To find a crystal with a substitution energy of 0.56 eV, within 0.10 eV, among 11 zinc-doped crystals, we calculate the substitution energy of the candidates one by one, with PBEsol in the unnamed plane-wave code. Earlier calculations give the change in volume per atom of each candidate, as listed below.

| candidate | crystal structure | defect | change in volume (%) |
|---|---|---|---|
| YGaO3 | Pnma | Zn-doped, cell of 40 atoms | 0.4 |
| BaMgAgGe2 | I-4m2 | Zn-doped, cell of 45 atoms | 0.1 |
| Al4NiPtIrRu | Pmmm | Zn-doped, cell of 32 atoms | 0.2 |
| Sc2Al2InN5 | R3m | Zn-doped, cell of 40 atoms | -1.1 |
| W2MoSi4Ge2 | Cm | Zn-doped, cell of 27 atoms | 0.5 |
| NbPt2Si3 | Pmc2_1 | Zn-doped, cell of 24 atoms | 0.6 |
| CuAu | P4/mmm | Zn-doped, cell of 32 atoms | 0.4 |
| SiO2 | P4_12_12 | Zn-doped, cell of 24 atoms | 2.1 |
| AgBC4N4 | P-43m | Zn-doped, cell of 40 atoms | 5.0 |
| Ge | P4_32_12 | Zn-doped, cell of 48 atoms | -0.4 |
| MoB4 | Immm | Zn-doped, cell of 25 atoms | 3.7 |

Among zinc-doped crystals, a larger change in volume per atom has mostly gone with a higher substitution energy in earlier results. We use this to decide which candidate to try. First we calculate Zn-doped BaMgAgGe2 and obtain 0.67 eV. That is too high, so we turn to a crystal with a smaller change in volume per atom: Zn-doped Ge, whose change in volume per atom is -0.4 %. It gives 1.19 eV. Contrary to the rule of thumb, Zn-doped Ge took us further from the target. The change in volume per atom alone does not decide the outcome, and we carry on. Since the value is too high, we pick a candidate with a smaller change in volume per atom. That is Zn-doped Sc2Al2InN5, at -1.1 %, which yields 0.56 eV. So this is the crystal in question, and no further candidates need to be checked.